Goal: which of 10 crystals with the cubic perovskite structure has an elastic constant C11 of 139.4 GPa, within 10.0 GPa? Elastic constant C11 calculated one candidate at a time, with PBEsol in Quantum ESPRESSO.

Known from earlier runs: the formation energy of each candidate. See the table.

\begin{tabular}{lr}
\hline
candidate & formation energy (eV/atom) \\
\hline
HfSnO3 & -2.4953 \\
CsCaH3 & -0.4492 \\
ZrSnO3 & -2.3940 \\
LiPbH3 & 0.1406 \\
SrZrO3 & -3.3469 \\
BaSiO3 & -2.6532 \\
LaCuO3 & -2.0838 \\
SrHfSe3 & -1.4268 \\
SrGeO3 & -2.3358 \\
LaAlO3 & -3.4165 \\
\hline
\end{tabular}

Among crystals with the cubic perovskite structure, earlier results link a higher formation energy to a lower elastic constant C11 in most cases. The choice follows this.

BaSiO3 first. Result: 289.3 GPa. Over target, so higher formation energy next. Candidate SrHfSe3, formation energy −1.4268 eV/atom. Result: 136.7 GPa. So this crystal meets the target of 139.4 GPa. Search finished after two runs.